Finding the pressure that gives ZnSiN2 (P3m1) the wanted lattice parameter c

The question here is at which pressure the lattice parameter c of ZnSiN2 (P3m1) reaches 5.257 Å, within 0.003 Å. We answer it with PBE calculations in VASP 6.6.1. The available settings are 0, 1.5, 3, 4.5 and 6 GPa, and no others can be run.

The first result, at 0 GPa, is 5.271 Å. So far the result is too high. The physics helps here: pressure usually shortens the lattice parameters. Following that, we go to 3 GPa, which gives 5.244 Å. A straight line through the last two runs reaches the target at about 1.6 GPa. The nearest available setting is 1.5 GPa, which gives 5.257 Å. That lands within the tolerance, so we are done after three runs.